The task is to find, among 10 crystals that contain selenium, one with a band gap of 0.86 eV, within 0.10 eV. Candidates are calculated one by one with WC in FLEUR. The crystal structures were relaxed beforehand with a different method, PBE. The mean atomic mass is known for all of them. It is listed below.

```
candidate            mean atomic mass (u)
ZnSe (zinc blende)                   72.2
Ca2SeS (P-6m2)                       47.8
ZnPbTeSe (P3m1)                     119.8
Pb3TeSe2 (C2/c)                     151.2
Mg3Se2S (Imm2)                       43.8
ZnHgTeSe (P3m1)                     118.1
Hg2SeS (P3m1)                       128.1
Li4PbSe2I2 (P4/mmm)                  71.9
Mg2Cd2TeSe3 (Cm)                     79.7
Pb5Te4Se (C2/m)                     162.5
```

In crystals that contain selenium, the band gap is mostly smaller where the mean atomic mass is higher. Earlier results show this, and we use it to choose.

Start with Ca2SeS. Result: 2.54 eV. Since the result is too high, the next candidate has a higher mean atomic mass. This is Hg2SeS, with 128.1 u. Its result: 0.00 eV. Since the result is too low, the next candidate has a lower mean atomic mass. This is Mg2Cd2TeSe3, with 79.7 u. Its result: 0.89 eV. The result is within the tolerance. The search ends with this crystal.